Locating a crystal with a chosen band gap among crystals that contain hydrogen

Using PBEsol in VASP 6.6.1, we went through 11 crystals that contain hydrogen one candidate at a time, looking for one with a band gap of 2.957 eV, within 0.200 eV. Below, the candidates are listed together with their known mean atomic mass.

```
candidate     structure  mean atomic mass (u)
ZnHF       half-Heusler                    28
ErH2           fluorite                    56
YbYH2O4              Pm                    41
VMoH                 Cm                    49
Na2HCl           P4/mmm                    21
ZrV2SnH2           Pmm2                    52
SrCaH4           Pmc2_1                    22
ZrFeH2             Cmmm                    37
SrGaSiH            P3m1                    47
YScH6O6             P-6                    17
Cs2AlInH6         Fm-3m                    41
```

Earlier work on crystals that contain hydrogen shows that their mean atomic mass and band gap mostly move in opposite directions: a higher mean atomic mass tends to mean a smaller band gap. This informs our choice.

We begin with ErH2, whose band gap comes out at 0.000 eV.

The result falls short of the target, which points to a lower mean atomic mass. We therefore take ZrFeH2 (37 u) and obtain 0.000 eV.

This is too low, so we turn to a crystal with a lower mean atomic mass: YScH6O6, whose mean atomic mass is 17 u. It gives 4.030 eV.

Following a straight line through the previous two results, the target lies at a mean atomic mass of about 22 u. We therefore take SrCaH4, whose mean atomic mass of 22 u is closest among the rest, and obtain 2.831 eV.

This meets the target of 2.957 eV within the tolerance, so the search ends with this crystal.